**On the pressure required for a given maximum zone-centre phonon frequency without LO shift of SiGe (zinc blende)**

At what pressure does the maximum zone-centre phonon frequency without LO shift of SiGe (zinc blende) reach 419.19 cm⁻¹, to within 0.50 cm⁻¹? This question is addressed here by calculations with PBEsol in GPAW. The set of settings at which calculations were possible is limited to 0, 0.5, 1, 1.5 and 2 GPa.

The first calculation, at 0 GPa, gives 409.53 cm⁻¹. A value that is too low at an extreme setting leaves only one direction open. Accordingly, 1 GPa was examined next, and it gave 414.48 cm⁻¹. A linear estimate from the last two runs places the target near 1.95 GPa. The closest setting that can be used is 2 GPa, and there the value is 419.26 cm⁻¹. The target is thus reached within the tolerance, and the search ends here.